## Picking a crystal by maximum atomic spin moment among crystals that contain niobium

I wanted one of 10 crystals that contain niobium with a maximum atomic spin moment of 2.52 μB, within 0.08 μB. The candidates were calculated one by one with PBEsol in FLEUR MaX-R8.1.

The table below lists the density of states near the Fermi level of each candidate, as known from earlier calculations.

| candidate | structure | DOS within 0.2 eV of the Fermi level (states/eV per atom) |
|---|---|---|
| NbMn | Cmmm | 1.11 |
| NbCr2AlSe6 | R3 | 0.33 |
| HfNb2VN4 | P2/m | 0.54 |
| NbCrSe2 | P-6m2 | 0.39 |
| NbCrN2 | P4/mmm | 0.45 |
| NbCoAgRu | Pmmm | 0.67 |
| NbCrN2 | R-3m | 0.51 |
| Nb4VN5 | I4/m | 0.53 |
| Nb2FePt3 | R-3m | 1.28 |
| NbMnSi | P-62m | 0.68 |

Among crystals that contain niobium, the earlier data show density of states near the Fermi level and maximum atomic spin moment mostly moving in opposite directions: a higher density of states near the Fermi level usually means a smaller maximum atomic spin moment. The choice of candidates follows that.

Starting with NbCoAgRu, the calculated maximum atomic spin moment is 0.80 μB.

Too low. Moving to a lower density of states near the Fermi level, the next candidate is NbCr2AlSe6 (0.33 states/eV per atom), which gives 2.57 μB.

This one meets the target of 2.52 μB, so the search ends here after two runs.